The task is to find the pressure at which AlNi (CsCl type) has a Fermi velocity of 7.327 ×10⁵ m/s, to within 0.007 ×10⁵ m/s. The calculations use PBE in VASP 6.6.1. Keep in mind that runs exist only for 0, 1.5, 3 and 6 GPa, so the answer must be one of these settings.

The first run, at 1.5 GPa, gives 7.365 ×10⁵ m/s. Too high so far. A second point is needed to see the direction, and the run at 0 GPa gives 7.330 ×10⁵ m/s. This is within the tolerance, so the search ends here.